The question is which biaxial strain in the (001) plane gives Ba2HfTiO6 (P4mm) a density of 6.89 g/cm³, to within 0.02 g/cm³. I answered it with PET-OMat-S calculations in UPET. Runs are only available at -3, -1.5, 0, +1.5 and +3 %.

Starting at 0 %: 7.01 g/cm³. Stretching a crystal usually lowers its density. With the current value too high, that points to +1.5 %, and the run there gives 6.88 g/cm³. That meets the target of 6.89 g/cm³ within the tolerance, so no further runs are needed. Between the runs, exactly 6.89 g/cm³ corresponds to about +1.38 % by interpolation.